The strain along [100] under uniaxial stress that gives PdPTe (Cm) a chosen Fermi velocity

The target is a Fermi velocity of 7.56 ×10⁵ m/s for PdPTe (Cm), within 0.02 ×10⁵ m/s. The setting to vary is strain along [100] under uniaxial stress. Each run uses LDA in VASP 6.6.1. The settings at which a calculation may be performed are restricted to -2, -1, 0, +1 and +2 %.

At -2 %, the first run yields 7.42 ×10⁵ m/s. The first run used a setting at one end of the range. Its result was too low. Only settings on one side remain. The next run uses 0 %. It gives 7.55 ×10⁵ m/s. The target is met within the tolerance. That ends the search after two runs.